### Which of the crystals of four elements reaches the wanted longitudinal speed of sound?

Among 12 crystals of four elements, we look for a longitudinal speed of sound of 6.38 km/s within 0.20 km/s, running PBEsol calculations in VASP 6.6.1 for one candidate at a time.

The table shows the volume per atom of every candidate, taken from earlier calculations.

```
candidate            volume per atom (Å³)
GaBiSO6 (P312)                       11.3
Sc6InSnB2 (Fm-3m)                    19.7
Be2Cd3TeS4 (I-4m2)                   21.6
BaCaTi2O6 (Fm-3m)                    12.0
Ba2ZnTeO6 (Fm-3m)                    13.5
Li2LuYF8 (I-4)                       11.6
HfTi2CrN4 (Cmmm)                      9.6
Al3CoNiRu (P4mm)                     12.1
MgZn3CdSe5 (Imm2)                    24.2
Al4NiPt2Ru (Pmmm)                    13.3
SnPb4Se2S3 (I4/mmm)                  26.4
B7As2P3N2 (Imm2)                     10.4
```

Among crystals of four elements, a larger volume per atom mostly goes with a lower longitudinal speed of sound, according to earlier results. The search uses this to pick candidates.

First we calculate BaCaTi2O6 and obtain 8.14 km/s.

The last value lies above the target, so the next candidate needs a larger volume per atom. We choose Sc6InSnB2 (19.7 Å³), which gives 6.33 km/s.

With this result the crystal matches 6.38 km/s, and the search stops after two runs.